**Search over strain along [001] under uniaxial stress for a target mean nearest-neighbour distance in HfTiCN (P4/mmm)**

At which strain along [001] under uniaxial stress does the mean nearest-neighbour distance of HfTiCN (P4/mmm) come to 2.223 Å, within 0.003 Å? The question was answered with PBE calculations carried out in Quantum ESPRESSO 7.5. Runs are available at -1.6, -0.8, 0, +0.8 and +1.6 % and at no other settings, which means the setting in question can only be one of these.

At 0 %, the first value obtained is 2.203 Å. It is known that stretching a crystal usually moves its atoms apart. With the current value too low, this pointed the search toward +1.6 %, and the run there gave 2.238 Å. Drawing a straight line through the two most recent points puts the target at roughly +0.91 %, and the run at +0.8 %, the nearest available setting, yields 2.221 Å. This satisfies the tolerance, and the search is complete.

For reference, the runs discussed so far are listed below in chronological order.

| strain (%) | mean nearest-neighbour distance (Å) |
|---|---|
| 0 | 2.203 |
| 1.6 | 2.238 |
| 0.8 | 2.221 |